On the strain along [001] under uniaxial stress required for a given volume per atom of Ti2V2Si3Ge (Pmm2)

Calculations with PBEsol, performed in VASP, are used to determine the strain along [001] under uniaxial stress at which Ti2V2Si3Ge (Pmm2) attains a volume per atom of 13.771 Å³, to within 0.008 Å³. The set of settings at which calculations were possible is limited to -3, -1.5, 0, +1.5 and +3 %.

Calculated at 0 %, the value is 13.723 Å³.
At this stage the result is too low. It is known that stretching a crystal usually gives it more volume, and the search therefore moves to +1.5 %. This setting gives 13.765 Å³.
The result is therefore within the tolerance, and the search concludes.